Finding the pressure that gives SrTi2PbO6 (P4mm) a chosen density

We want the density of SrTi2PbO6 (P4mm) at 6.74 g/cm³, within 0.02 g/cm³. Calculations with PBE in GPAW tell us which pressure achieves this. We treat the settings as a discrete list: 0, 2.5, 5 and 7.5 GPa. A run at any value outside this list is not possible.

At 0 GPa, our first run yields 6.26 g/cm³.
So far the result is too low. We know that pressure raises the density. This points us to 2.5 GPa, and the run there gives 6.50 g/cm³.
We fit a straight line to the last two runs and read off about 5.0 GPa. The run at 5 GPa, nearest to that, gives 6.64 g/cm³.
The last two runs, joined by a straight line, put the target at about 6.8 GPa. We take 7.5 GPa as the nearest setting and find 6.75 g/cm³.
This result meets the target within the tolerance, and the search ends.